Aim: find among 11 crystals of three elements one whose bulk modulus is 73.2 GPa, within 7.0 GPa. Candidates are run one by one with PET-OMAD-S in UPET.

The volume per atom of each candidate is known from earlier calculations:

```
candidate  structure  volume per atom (Å³)
VRh12Sb3       Im-3m                14.486
Zr2TiC3       I4/mmm                11.869
TiMoN         P2_1/c                11.872
Zn4CdTe5         R3m                29.201
Si4Ge5Sn        Imm2                22.470
Ta5WN6            Cm                11.129
VGaO4           Cmcm                11.499
VCu3S4         I-42m                17.207
Zr2TiN3         Immm                11.016
Ti2Al5W       P4/mmm                15.381
HfWO4           P2_1                10.753
```

Previous results suggest that, for crystals of three elements, the bulk modulus is mostly lower where the volume per atom is larger. Candidates are picked with this in mind.

Starting with HfWO4: 245.8 GPa. Above target, hence a candidate with a larger volume per atom: Si4Ge5Sn, with 22.470 Å³, giving 69.7 GPa. This crystal is the one sought, and the search ends.